Calculations with r2SCAN in GPAW 26.7.0 were run on one candidate at a time to find which of 9 crystals that contain silver had an elastic constant C44 of 19.14 GPa, within 0.90 GPa. Earlier calculations had already given formation energy for every candidate. These values are listed below.

```
candidate,formation energy (eV/atom)
CdAg (CsCl type),-0.0673
InAgS2 (I-42d),-0.5924
AlCd2AgS4 (I-42m),-0.8757
CdAg2SiS4 (I-42m),-0.5691
Cs2AgBiBr6 (Fm-3m),-1.4258
Li2InAg (F-43m),-0.3180
GaAgTe2 (I-42d),-0.3502
GaAgHg2Se4 (I-42m),-0.4097
LaAg (CsCl type),-0.2693
```

Candidates were picked using a trend seen in earlier results for crystals that contain silver, where those with a higher formation energy mostly showed a higher elastic constant C44.

The search began with GaAgHg2Se4, whose elastic constant C44 came out as 21.33 GPa. To bring the value down toward the target, InAgS2 was taken next for its lower formation energy of −0.5924 eV/atom. The result was 18.84 GPa. With a result within the tolerance around the target of 19.14 GPa, this crystal was taken as the match after two runs.